For MgTiO3 (R-3), we look for the pressure giving an entropy at 298 K of 14.90 J/(K·mol of atoms), accepting results within 0.05 J/(K·mol of atoms). The calculations use PET-OMAD-S in UPET. Calculations can be carried out only at 0, 2.5, 5 and 7.5 GPa, so any answer is restricted to these settings.

Starting at 0 GPa gives a value of 15.29 J/(K·mol of atoms). The first run used a setting at the end of the available range, and its result was too high. Only settings on one side therefore remain, and the next to try is 5 GPa, which gives 14.56 J/(K·mol of atoms).

The last two runs, joined by a straight line, point to about 2.7 GPa. Running at the nearest available setting, 2.5 GPa, gives 14.91 J/(K·mol of atoms). With this value inside the tolerance, the workflow finishes.